# Finding the biaxial strain in the (100) plane that gives TaMo (Cmmm) a target Fermi velocity

The aim of this search is to find the biaxial strain in the (100) plane at which the Fermi velocity of TaMo (Cmmm) reaches 6.411 ×10⁵ m/s, within 0.009 ×10⁵ m/s. Each run is a PBE calculation in CP2K 2026.2. No run can be made at settings other than 0, +0.75, +1.5 and +2.25 %.

The starting point is 0 %, and the result there is 6.497 ×10⁵ m/s.
The first run used the setting at one end of the available range, and its result was too high. Only settings on one side of it remain, so the next run uses +1.5 %, which gives 6.406 ×10⁵ m/s.
That is close enough to the target of 6.411 ×10⁵ m/s, and the search stops after two runs.